Screening of point defects in crystals that contain barium for a specified substitution energy

Among 11 point defects in crystals that contain barium, the crystal with a substitution energy of 2.65 eV, within 0.20 eV, was searched for by calculating candidates individually with r2SCAN in VASP 6.6.1.

The change in volume per atom of each candidate, as obtained in earlier calculations, appears in the table below.

| candidate | crystal structure | defect | change in volume (%) |
|---|---|---|---|
| BaCu2As2 | I4/mmm | Sn-doped, cell of 25 atoms | 1.43 |
| Ba2AlSbO6 | Fm-3m | Zn-doped, cell of 40 atoms | 2.33 |
| Ba2SrSn3O9 | P-3m1 | N-doped, cell of 30 atoms | 0.77 |
| Ba2ZnWO6 | Fm-3m | Mo-doped, cell of 40 atoms | −0.18 |
| BaPd2 | cubic Laves | Au-doped, cell of 24 atoms | 0.82 |
| BaFe2AsP | I4mm | K-doped, cell of 25 atoms | −0.10 |
| BaAu5 | P6/mmm | Ca-doped, cell of 36 atoms | −1.29 |
| K3BaSe2Cl | P4/mmm | Te-doped, cell of 28 atoms | 2.47 |
| BaBr2 | Pnma | Se-doped, cell of 24 atoms | 0.16 |
| BaMg2Bi2 | P-3m1 | As-doped, cell of 30 atoms | −1.83 |
| BaF2 | fluorite | La-doped, cell of 24 atoms | −1.50 |

In previous work on point defects in crystals that contain barium, crystals with a larger change in volume per atom were found for the most part to have a higher substitution energy. This observation informed the order in which candidates were examined.

1. The first candidate, Ca-doped BaAu5, gave a substitution energy of 0.40 eV.
2. With the result below the target, the search moved to Se-doped BaBr2, whose change in volume per atom is larger at 0.16 %, and obtained 2.62 eV.

As the value lies within the tolerance, this is the crystal sought, found after two runs.